At which biaxial strain in the (001) plane would the volume per atom of Pd (fcc) come to 14.982 Å³, within 0.006 Å³? We answered this with r2SCAN runs in the unnamed code. The available runs covered 0, +0.75, +1.5 and +2.25 % and no other settings.

A first run at 0 % gave 14.902 Å³.

The result so far was too low. It is known that stretching a crystal usually gives it more volume, so +0.75 % was chosen next and gave 14.947 Å³.

A linear estimate from the last two runs put the target near +1.33 %, so we ran at +1.5 %, the closest setting available. It gave 14.985 Å³.

This met the target of 14.982 Å³ within the tolerance after three runs in total.